Tuning the lattice parameter a of In4AsP3 (I2_12_12_1) by share of In replaced by Al

I want to find the share of In replaced by Al at which In4AsP3 (I2_12_12_1) has a lattice parameter a of 5.73 Å, within 0.02 Å. For this, I run PBE calculations in VASP. I can run the calculations only at the following settings: 0, 12.5, 62.5, 87.5 and 100 %.

The first run, at 100 %, gives 5.56 Å. Because the starting setting was already at the edge of the range and its result was too low, the search can only move in one direction. I take 62.5 % and obtain 5.72 Å. This is within the tolerance, so I stop here.